## Finding the biaxial strain in the (0001) plane that gives ZnS (P6_3mc) a target strain normal to the plane

For ZnS (P6_3mc) we ask which biaxial strain in the (0001) plane gives a strain normal to the plane of -1.7 % within 0.2 %. The answer comes from a series of Stillinger-Weber calculations carried out in LAMMPS. Only -2, -1, +1 and +2 % can be chosen as settings for a run.

At -2 %, the starting point, the result is 2.5 %. At this point the value is too high. Recall that a crystal that is stretched in a plane usually gets thinner across it. Following this, we move to -1 %, which gives 1.2 %. A linear estimate from the last two runs puts the target near +1.2 %. We run at +1 %, the closest available setting, and get -1.1 %. The direction was right, the step too short. At +2 %, further on, the result is -2.1 %. Between +1 % and +2 % there is no further setting to try, and neither of them comes within the tolerance of the target, even though -1.7 % lies between their results. The closer one is +2 %, giving -2.1 %. Drawing a straight line between the two results, the target is reached at about +1.6 %.